## Finding the biaxial strain in the (001) plane that gives ZrO2 (P4_2/nmc) the wanted minimum direct gap

In this exercise, the biaxial strain in the (001) plane is varied until the minimum direct gap of ZrO2 (P4_2/nmc) lies within 0.01 eV of 4.42 eV. The minimum direct gap is calculated with PBE in GPAW. Runs can only be set up at the following settings: -3.6, -2.4, -1.2 and 0 %.

At 0 %, the first run gives 4.17 eV.

Since the starting setting was an extreme one and its result came out too low, the search can only move in one direction. Trying −2.4 % gives 4.33 eV.

The last two runs, joined by a straight line, point to about −3.7 %. At −3.6 %, the nearest setting available, the result is 4.42 eV.

This result lies within the tolerance, and the search ends here.